Locating a target elastic constant C11 within a set of crystals of four elements

Calculations with MACE at the MACE-MPA-0 level were carried out candidate by candidate to find which of 8 crystals of four elements has an elastic constant C11 of 74.63 GPa within 8.00 GPa. From earlier calculations, the mean nearest-neighbour distance is available for all candidates. These values are listed below.

```
candidate     structure  mean nearest-neighbour distance (Å)
ScCuSn2O6            R3                                 2.06
SrGdCuO4           I4mm                                 2.10
Ba2LaRuO6           R-3                                 2.19
RbMg4As2P        P4/mmm                                 2.78
Ba2ZrHfP4          P4mm                                 2.68
Rb4ZnAsP            R3m                                 2.97
ZrNbSiN             R3m                                 2.35
Zn3Cd2Te3Se2        R3m                                 2.63
```

The choice among the candidates is guided by earlier results for crystals of four elements, in which a larger mean nearest-neighbour distance mostly came with a lower elastic constant C11.

We began with SrGdCuO4, whose elastic constant C11 comes out as 216.80 GPa. Being too high, this led us to a candidate with a larger mean nearest-neighbour distance, namely Zn3Cd2Te3Se2 (2.63 Å), for which the calculation gives 69.78 GPa. Since this lies within the tolerance, this crystal is the one that was looked for, and two runs were needed in all.